Runs with PBEsol in Quantum ESPRESSO 7.5 are used to find the thickness of a film with (110) faces at which the mean nearest-neighbour distance of SrF2 (fluorite) equals 2.354 Å within 0.005 Å. Calculations are available only at the following settings: 4.1, 8.2, 12.2 and 16.3 Å.

We start at 16.3 Å and obtain 2.451 Å. Starting at an extreme setting gave a value above the target. The remaining candidates therefore all lie on one side, and 12.2 Å is tried next. The result is 2.437 Å. Moving further in the same direction, to 8.2 Å, gives 2.414 Å. The last step did not go far enough. At 4.1 Å the result is 2.354 Å. Here the result meets the tolerance, and the search ends.